Among 12 crystals that contain antimony, one with a Young's modulus of 55.8 GPa (tolerance 2.0 GPa) is wanted. Candidates are calculated singly with PET-MAD-S 1.6 in UPET. The table lists the mean nearest-neighbour distance of each candidate, taken from earlier calculations.

| candidate | mean nearest-neighbour distance (Å) |
|---|---|
| Cd2Sn2Sb3P (C2) | 2.665 |
| Ga10Sb7As2P (Pm) | 2.536 |
| GaSb (Cmcm) | 2.759 |
| Li3SbTe4 (Cmmm) | 2.991 |
| In2BSb2As (Imm2) | 2.402 |
| AlGaSbP (P3m1) | 2.454 |
| Ga5Sb3P2 (R3m) | 2.478 |
| Sc2Sb2Te5Se (Pm) | 2.870 |
| CuAg5Sb2 (Pmm2) | 2.906 |
| Sr2LiInSb2 (Pmn2_1) | 3.047 |
| AlIn3Sb3As (R3m) | 2.639 |
| Al4SbP3 (P-43m) | 2.430 |

Earlier results for crystals that contain antimony show that those with a larger mean nearest-neighbour distance mostly have a lower Young's modulus. This guides the choice of the next candidate. The search begins with CuAg5Sb2, whose Young's modulus is 46.4 GPa. Below the target, so the search turns to a smaller mean nearest-neighbour distance. GaSb, at 2.759 Å, yields 56.1 GPa. This is the crystal the search was looking for.